Tuning the maximum zone-centre phonon frequency without LO shift of Al2RhIr (P4/mmm) by biaxial strain in the (001) plane

At what biaxial strain in the (001) plane does the maximum zone-centre phonon frequency without LO shift of Al2RhIr (P4/mmm) reach 390.47 cm⁻¹, within 1.00 cm⁻¹? Calculations with PET-OMat-S in UPET were used to find out. Bear in mind that we can only look at -1, 0, +1 and +2 %, since those are the settings for which runs can be done here.

Starting from 0 %, the first result is 407.01 cm⁻¹. That is too high, and one run alone does not show which way to move, so a second run was made at +2 %. It gives 390.89 cm⁻¹. This is within the tolerance of the target, so the search stops here after two runs.